The question was which of 8 crystals that contain silicon reaches a mean nearest-neighbour distance of 1.855 Å within 0.030 Å, and we answered it by calculating one candidate at a time with MACE-MPA-0 in MACE 0.3.16. We already had the mean atomic mass of each candidate, listed here.

| candidate | mean atomic mass (u) |
|---|---|
| Si2SnPbO8 (Pmmm) | 42.5 |
| PdPt2RuSi2Ge2 (Pm) | 99.9 |
| RuWSi (half-Heusler) | 104.3 |
| Si3GeO8 (Pmm2) | 23.7 |
| Cs4Si2AsP3 (Cm) | 75.6 |
| Si3Ge7Sn2 (P3m1) | 69.2 |
| ZrSi3O8 (C222) | 25.3 |
| CoPtSiGe (P4mm) | 88.7 |

Earlier results for crystals that contain silicon show that those with a higher mean atomic mass mostly have a larger mean nearest-neighbour distance, which guides the choice among these candidates. The first candidate is ZrSi3O8, whose mean nearest-neighbour distance comes out as 1.811 Å. Too low, so a higher mean atomic mass was needed next. Si2SnPbO8, with a mean atomic mass of 42.5 u, yields 1.862 Å. Si2SnPbO8 gives 1.862 Å, which meets the target of 1.855 Å after two runs.